To find which of 10 crystals that contain indium has a bulk modulus of 87.54 GPa within 4.00 GPa, candidates are calculated singly with MACE-MPA-0 in MACE. Earlier calculations provide the mean nearest-neighbour distance of all candidates. They are listed here.

```
candidate	mean nearest-neighbour distance (Å)
AlIn3SbP3 (R3m)	2.512
In2Ag8AuSb (Amm2)	2.932
AlIn4As2P3 (Cm)	2.523
Zn2Al3In (Fmm2)	2.678
AlGaIn2SbAs3 (R3m)	2.560
ScInN2 (P-3m1)	2.299
Y2Sc2AlInP6 (P2/m)	2.701
Y2GaInO6 (R3)	2.103
SrGaIn (Pnma)	3.005
AlIn3Cu4O8 (P2/m)	1.926
```

Among crystals that contain indium, a larger mean nearest-neighbour distance has mostly gone with a lower bulk modulus in earlier results. The search uses this to pick the next candidate.

In2Ag8AuSb comes first and gives a bulk modulus of 70.18 GPa. Since the value is below the target, Y2Sc2AlInP6 is chosen for its smaller mean nearest-neighbour distance of 2.701 Å. Its result is 88.57 GPa. This crystal meets the target of 87.54 GPa, so the search stops here.